## K3TeF (Pm-3m): adjusting biaxial strain in the (001) plane to reach a required minimum direct gap

Problem: determine the biaxial strain in the (001) plane that gives K3TeF (Pm-3m) a minimum direct gap of 2.39 eV ± 0.02 eV. Method: PBE+D3(BJ), as run in CP2K 2026.2. The setting can take only the values -2.4, -1.2, 0, +1.2 and +2.4 %, and each run uses one of these.

A first calculation at −2.4 % gives 2.60 eV.
An extreme setting was used first, and the value it produced is above the target. Because no setting lies further out, the search proceeds inward to −1.2 %, which gives 2.57 eV.
The value moved toward the target without reaching it, so we continue to 0 %. The result is 2.52 eV.
A straight line through the last two points puts the target near +3.1 %. We run at +2.4 %, the nearest available setting, and obtain 2.27 eV.
A linear estimate gives about +1.2 %. The next run uses the nearest available setting, +1.2 %, and yields 2.39 eV.
This is within the tolerance, so the search ends.

For reference, the runs described so far are listed below in chronological order.

| strain (%) | minimum direct gap (eV) |
|---|---|
| −2.4 | 2.60 |
| −1.2 | 2.57 |
| 0 | 2.52 |
| 2.4 | 2.27 |
| 1.2 | 2.39 |